At which biaxial strain in the (001) plane does the density of SiGe6Sn (Cm) reach 5.00 g/cm³, within 0.01 g/cm³? Calculations with GFN1-xTB in tblite answer this. Runs could be performed at -3, -1.5, 0, +1.5 and +3 % and at no other settings.

To begin with, a run at 0 % gives 4.85 g/cm³. Here the value was too low, and stretching a crystal usually lowers its density. The next setting chosen on that basis was −1.5 %, giving 4.93 g/cm³. By a linear estimate from the last two runs, the target lies at about −2.8 %. At −3 %, the nearest setting available, the value is 5.00 g/cm³. Since this is within the tolerance of the target value, the search was complete after three runs.